Search among films with (11-20) faces that contain oxygen for a crystal with a given electron affinity

Calculations with HSE06 in VASP were run on one candidate at a time to find which of 11 films with (11-20) faces that contain oxygen had an electron affinity of 5.0 eV, within 0.1 eV. The crystal structures had been relaxed with PBEsol before these calculations. Values of band gap for each candidate, taken from earlier calculations, were as follows.

| candidate | crystal structure | film | band gap (eV) |
|---|---|---|---|
| ScInSO(11-20) | – | 7 Å, O at the surface | 1.9 |
| K3Ca3Se2C3O7F3(11-20) | – | 8 Å, Se at the surface | 3.7 |
| LiTaO3(11-20) | R3c | 10.3 Å | 5.0 |
| ScZnAlO4(11-20) | R3m | 8.0 Å | 4.8 |
| InGaZnO4(11-20) | R3m | 8.3 Å | 3.0 |
| WO3(11-20) | P6/mmm | 12.3 Å | 1.7 |
| GdGaO3(11-20) | – | 7 Å, Ga at the surface | 3.1 |
| MgSnO3(11-20) | R-3 | 7.9 Å | 2.9 |
| YCuO2(11-20) | R-3m | 7.0 Å | 3.3 |
| Sc2AlCu3O6(11-20) | – | 10 Å, Al at the surface | 3.6 |
| AlGaCu2O4(11-20) | P-3m1 | 7.3 Å | 2.4 |

Candidates were picked using a trend seen in earlier results for films with (11-20) faces that contain oxygen, where those with a larger band gap mostly showed a smaller electron affinity. WO3(11-20) was calculated first and gave 6.4 eV. Since the last result exceeded the target, MgSnO3(11-20) was tried next, as its band gap of 2.9 eV was larger. It gave 5.0 eV. This crystal met the tolerance, and the search ended with it. In total, two runs were made.